For MoTe2 (single layer), the aim is a minimum direct gap of 1.02 eV within 0.01 eV, reached by varying the biaxial strain in its plane. The runs use LDA in FLEUR. The calculations start from structures that had already been relaxed with PBE. Runs can be carried out at -1, -0.5, 0, +0.5 and +1 %, and at no other setting.

Starting at -0.5 %, the calculation returns 1.10 eV.

The value is above the target, but one result cannot show how the setting should change. A second run at +0.5 % gives 1.02 eV.

This value lies within the tolerance of the target, so the search stops here.